The question was which of 15 crystals that contain indium has a maximum zone-centre phonon frequency without LO shift of 298 cm⁻¹, to within 8 cm⁻¹. I calculated the maximum zone-centre phonon frequency without LO shift for one candidate at a time with r2SCAN+rVV10 in VASP 6.6.1. Here are the mean nearest-neighbour distances of the candidates, as known from previous calculations:

\begin{tabular}{lr}
\hline
candidate & mean nearest-neighbour distance (Å) \\
\hline
GaIn3Sb4 (P-43m) & 2.732 \\
InAs (wurtzite) & 2.633 \\
InSb (wurtzite) & 2.824 \\
InAgSe2 (P-4m2) & 2.615 \\
Al2In2SbP3 (Pm) & 2.472 \\
InS (R-3m) & 2.524 \\
InSbTe2S (R3m) & 2.894 \\
Ga3InSe3S (P3m1) & 2.475 \\
InBSbP (R3m) & 2.194 \\
GaInTe2 (P6\_3mc) & 2.685 \\
GaInTe2 (R3m) & 2.685 \\
InSe (C2/m) & 2.680 \\
ScInTeSe2 (R3m) & 2.759 \\
GaInSe2 (R3m) & 2.557 \\
InCuAgPd (F-43m) & 2.742 \\
\hline
\end{tabular}

For crystals that contain indium, previous results suggest that where the mean nearest-neighbour distance is larger, the maximum zone-centre phonon frequency without LO shift is mostly lower. I let that guide the search.

1. For ScInTeSe2, the first candidate, the maximum zone-centre phonon frequency without LO shift came out as 265 cm⁻¹.
2. Too low, so I moved to a crystal with a smaller mean nearest-neighbour distance, namely GaIn3Sb4 (2.732 Å), which gave 194 cm⁻¹.
3. GaIn3Sb4 went the wrong way, contrary to the rule of thumb, which shows that the mean nearest-neighbour distance is not the whole story. Being below the target, this pointed towards a smaller mean nearest-neighbour distance, so I took InAgSe2 next, with a mean nearest-neighbour distance of 2.615 Å, and got 211 cm⁻¹.
4. The value falls short, which calls for a smaller mean nearest-neighbour distance. Al2In2SbP3, with 2.472 Å, gave 380 cm⁻¹.
5. Drawing a straight line through the two latest results gives about 2.541 Å for the mean nearest-neighbour distance. GaInSe2, at 2.557 Å, is the nearest of the remaining crystals, and its result was 269 cm⁻¹.
6. Fitting a straight line to the last two results gives a mean nearest-neighbour distance of 2.535 Å or so for the target. Among the rest, InS is closest at 2.524 Å, and its value came to 297 cm⁻¹.

This crystal fits the target, so no further candidates needed checking.